### Search among crystals that contain beryllium for a target volume per atom

Sought: one of 15 crystals that contain beryllium with a volume per atom of 21.732 Å³, within 0.600 Å³. Candidates are calculated one at a time with r2SCAN+D3(BJ) in GPAW 26.7.0. For all candidates the mean atomic mass is known and listed below.

| candidate | mean atomic mass (u) |
|---|---|
| Be2Si (antifluorite) | 15.37 |
| Be2BrCl3 (Cm) | 34.05 |
| Be2IBr3 (Cm) | 64.11 |
| LiBeBi (P6_3/mmc) | 74.98 |
| BeCd2Se3 (P3m1) | 78.46 |
| BeSe (zinc blende) | 43.99 |
| MgBe7C4 (P-43m) | 11.29 |
| Be2SeS (P-4m2) | 32.26 |
| Zn2Be2TeSe3 (Pmm2) | 64.16 |
| Be2Cd2TeSe3 (Pmm2) | 75.92 |
| CaBe2P2 (P-3m1) | 24.01 |
| ZnBe2CdTeSe3 (Pmm2) | 70.04 |
| BeBr2 (Ibam) | 56.27 |
| LiBeSb (P6_3/mmc) | 45.90 |
| LiBeAs (P4/nmm) | 30.29 |

For crystals that contain beryllium, earlier results link a higher mean atomic mass to a larger volume per atom in most cases. The choice follows this rule. First candidate: MgBe7C4. Its volume per atom comes out as 7.520 Å³. The result lies below the target, so Zn2Be2TeSe3 is tried next, as its mean atomic mass is higher (64.16 u). It gives 20.827 Å³. Drawing a straight line through the two most recent results points to a mean atomic mass of roughly 67.76 u. Among the candidates left, ZnBe2CdTeSe3 lies closest, at 70.04 u, and its calculation returned 22.092 Å³. This meets the target within the tolerance, so the search ends here with this crystal.